Fermi velocity of Li2GaPt (F-43m) as a function of biaxial strain in the (110) plane

The question is which biaxial strain in the (110) plane gives Li2GaPt (F-43m) a Fermi velocity of 8.762 ×10⁵ m/s, allowing 0.020 ×10⁵ m/s. It is settled by PBEsol calculations in GPAW. Runs exist for -3, -1.5, 0, +1.5 and +3 % only.

At 0 %, the starting point, the result is 8.668 ×10⁵ m/s. The result falls short of the target. To find the direction, a second run follows at +3 % and yields 8.454 ×10⁵ m/s.

Drawing a straight line through the two latest results puts the target near -1.3 %. At -1.5 %, the nearest setting, the result is 8.771 ×10⁵ m/s. The search is complete after three runs, since the result lies within the tolerance.